# Which of the films with (110) faces comes closest to a target electron affinity?

Which of 10 films with (110) faces has an electron affinity of 3.331 eV, within 0.100 eV? The electron affinity is calculated with r2SCAN in GPAW, one candidate at a time. The table below lists the band gap for each candidate, taken from earlier calculations.

| candidate | crystal structure | film | band gap (eV) |
|---|---|---|---|
| LiI(110) | rock salt | 6.4 Å | 3.8 |
| Li2S(110) | antifluorite | 6.0 Å | 3.6 |
| LuPO4(110) | I4_1/amd | 4.8 Å | 4.9 |
| CdSnAs2(110) | I-42d | 6.5 Å | 0.6 |
| SiGe(110) | Imm2 | 6.9 Å, H-capped | 1.4 |
| CdGeAs2(110) | I-42d | 6.4 Å | 0.7 |
| MgSnAs2(110) | I-42d | 4.3 Å | 1.6 |
| PbS(110) | rock salt | 8.3 Å | 1.6 |
| GaAs(110) | zinc blende | 4.0 Å | 1.9 |
| TiCoBi(110) | half-Heusler | 8.4 Å | 0.4 |

We can be guided by a trend seen before in films with (110) faces: those with a larger band gap mostly have a smaller electron affinity.

The first candidate is Li2S(110), and its electron affinity comes out as 1.905 eV. This is too low, so we turn to a crystal with a smaller band gap: SiGe(110), with 1.4 eV. It gives 3.300 eV. This crystal meets the requirement, and we stop here after two runs.